Fermi velocity among crystals that contain platinum

Question: which of 13 crystals that contain platinum has a Fermi velocity of 7.43 ×10⁵ m/s, within 0.20 ×10⁵ m/s? The Fermi velocity is calculated with RPBE in GPAW, one candidate at a time. Earlier calculations give the volume per atom of each candidate:

| candidate | structure | volume per atom (Å³) |
|---|---|---|
| PtSb | NiAs type | 21.8 |
| PtBi | NiAs type | 24.1 |
| NiPtMo | Imm2 | 14.2 |
| NbNiPt | Imm2 | 14.9 |
| FePt | CsCl type | 14.7 |
| ScPt | CsCl type | 18.4 |
| VNiPt | Imm2 | 13.4 |
| NiPtSi2 | P4mm | 13.6 |
| HfPt | CsCl type | 18.9 |
| PtSn | NiAs type | 21.3 |
| NbPtRu2 | Heusler | 15.6 |
| Fe3Pt | Cu3Au type | 13.5 |
| Al2Pt | antifluorite | 17.9 |

For crystals that contain platinum, a larger volume per atom mostly goes with a higher Fermi velocity. We use this to pick the next candidate.

Start with NiPtSi2. Result: 5.53 ×10⁵ m/s.

The last result is too low. So a crystal with a larger volume per atom is next: NbPtRu2, with 15.6 Å³. It gives 2.99 ×10⁵ m/s.

With NbPtRu2 the result got worse, not better. So the volume per atom is not the whole story. The search continues. Since the result is too low, the next candidate has a larger volume per atom. This is PtSb, with 21.8 Å³. Its result: 7.48 ×10⁵ m/s.

This is the crystal that was sought.